### Adjusting the strain along [001] under uniaxial stress to set the transverse strain of PtMo (Pmma)

Calculations with OFR2 in VASP were made to find at which strain along [001] under uniaxial stress the transverse strain of PtMo (Pmma) would come to −0.125 %, with a tolerance of 0.030 %. No settings other than -1, -0.5, +0.5 and +1 % could be used for the runs.

The search began at −1 %, where the value came out at 0.257 %. So far the result had been too high. It is known that a crystal that is stretched in one direction usually shrinks across it. The search therefore moved to −0.5 %, and this gave 0.127 %. By a linear estimate through the last two points, the target lay at about +0.47 %. At +0.5 %, the nearest setting that could be used, the result was −0.123 %. This lay within the tolerance of the target, and the search ended there after three runs.

The complete record of runs, in the order in which they were made, is given in the following table.

```
strain (%)  transverse strain (%)
−1                          0.257
−0.5                        0.127
0.5                        −0.123
```